The aim is to find the pressure at which the band gap of H10C14SNO (P2_1/c) reaches 1.088 eV, within 0.004 eV. Calculations with PBEsol+D3(BJ) in VASP 6.6.1 are used to answer this. The calculations start from structures previously relaxed with r2SCAN+D3(BJ). Calculations are available only at 0, 0.5, 1, 1.5 and 2 GPa, so the question can be answered only for these settings.

The first run, at 0 GPa, gives 1.174 eV.

Because the opening run at the extreme end of the range already produced a value above the target, the search could move in one direction only. At 1 GPa the result was 1.125 eV.

The last step moved in the right direction but not far enough. A run further on, at 1.5 GPa, gives 1.101 eV.

A linear estimate based on the last two results gives about 1.77 GPa. At 2 GPa, the nearest available setting, the value is 1.079 eV.

The target 1.088 eV falls between the results for 1.5 GPa and 2 GPa, which are adjacent settings. Both miss the tolerance. Closest: 2 GPa, at 1.079 eV. A straight line between the two results crosses the target near 1.80 GPa.